We sought, among 15 crystals that contain strontium, a crystal with a volume per atom of 33.86 Å³, within 1.00 Å³. The volume per atom was calculated for one candidate at a time with r2SCAN in GPAW. The table below lists the candidates together with their mean atomic mass, which is known in advance.

| candidate | structure | mean atomic mass (u) |
|---|---|---|
| SrBr2 | fluorite | 82.48 |
| Sr2IBr3 | P-6m2 | 90.31 |
| SrSnP | P4/nmm | 79.10 |
| SrGeTeS6 | P312 | 53.36 |
| SrSnSe3 | cubic perovskite | 88.65 |
| BaSrZrHfO6 | P4mm | 59.07 |
| Sr4MgCdSi4O14 | P-4 | 34.31 |
| SrCaNi8Sn4 | I422 | 76.58 |
| SrMg2N2 | P-3m1 | 32.85 |
| BaSrPb4 | P2/m | 175.62 |
| CsSrF3 | cubic perovskite | 55.50 |
| Sr2ZrO4 | I4/mmm | 47.21 |
| SrHgO2 | R-3m | 80.05 |
| Sr2TiRuO6 | I4/m | 42.02 |
| SrV2O6 | Fm-3m | 31.72 |

Previous results for crystals that contain strontium show a general tendency for the volume per atom to be larger when the mean atomic mass is higher, and candidates were chosen with this in mind.

The first calculation, for CsSrF3, yields a volume per atom of 21.79 Å³. Since the result is too low, a candidate with a higher mean atomic mass was selected, namely Sr2IBr3 (90.31 u), which gives 49.15 Å³. From the last two results, a linear estimate gives a mean atomic mass of approximately 70.86 u. Among the candidates not yet calculated, SrCaNi8Sn4 (76.58 u) is nearest, and its value is 16.61 Å³. Joining the last two points by a straight line suggests a mean atomic mass of roughly 83.86 u. We therefore calculated SrBr2 (82.48 u), the closest of those left, obtaining 33.88 Å³. This crystal meets the requirement, and no further candidates were examined.